Among 12 films that contain cobalt, we looked for a density of states near the Fermi level of 0.88 states/eV per atom, within 0.04 states/eV per atom. The density of states near the Fermi level was computed with PBE in GPAW 26.7.0 for one candidate at a time. The candidates and their mean nearest-neighbour distance, taken from earlier calculations, are given below.

```
candidate       crystal structure                     film  mean nearest-neighbour distance (Å)
Al3CoCuRu(010)               Amm2                    4.1 Å                               2.5129
SrCoAgAs2(100)             P4/nmm                    8.7 Å                               2.5874
FeCoB2(100)                Pmn2_1                    6.0 Å                               1.9330
CoCuSi2(010)               Pmc2_1                   11.5 Å                               2.3164
CoCu(11-20)                  R-3m                    6.2 Å                               2.4122
Co3Ru2(111)                     –  10 Å, Ru at the surface                               2.4427
Ta2NbCo9(0001)              P-3m1                    6.3 Å                               2.5214
CoAuAs2(11-20)              P-3m1                    7.7 Å                               2.4017
CoN(110)              zinc blende                    9.0 Å                               1.8017
AlGaCo2(110)               P4/mmm                    6.1 Å                               2.4537
CaCo2P2(100)               I4/mmm                    5.8 Å                               2.3074
Co3Cu2Si4(111)                  –   9 Å, Cu at the surface                               2.2827
```

Earlier results for films that contain cobalt show that those with a larger mean nearest-neighbour distance mostly have a higher density of states near the Fermi level. We used this to guide the choice. We began with CaCo2P2(100), which gives 0.50 states/eV per atom. The value is too low. The next candidate, Ta2NbCo9(0001), has a larger mean nearest-neighbour distance of 2.5214 Å and gives 1.79 states/eV per atom. A straight line through the last two results puts the target at a mean nearest-neighbour distance of about 2.3704 Å. Of the remaining candidates, CoAuAs2(11-20) comes nearest (2.4017 Å). It gives 0.65 states/eV per atom. A linear estimate places the target near a mean nearest-neighbour distance of 2.4259 Å. The closest remaining candidate is CoCu(11-20), with 2.4122 Å, which gives 1.03 states/eV per atom. The search ends here with no result. The mean nearest-neighbour distance sought lies between 2.4017 Å and 2.4122 Å, as follows from the computed values and the search rule. None of the uncomputed candidates falls in this window. The closest result remains that of CoCu(11-20), at 1.03 states/eV per atom, against a target of 0.88 states/eV per atom.